The strain along [010] under uniaxial stress is varied until the density of Ta2NbCr3C6 (Pmmm) comes to 9.372 g/cm³, within 0.008 g/cm³. The runs use PBEsol in Quantum ESPRESSO 7.5. The available settings are -0.75, 0, +0.75 and +1.5 %, and no others can be run.

Starting at 0 %, the calculation gives 9.426 g/cm³. The current result is too high, and stretching a crystal usually lowers its density. The search therefore continues with +1.5 %, which gives 9.323 g/cm³. A straight line through the last two runs reaches the target at about +0.79 %. The nearest available setting is +0.75 %, which gives 9.374 g/cm³. This result is close enough to the target, so no further run is needed.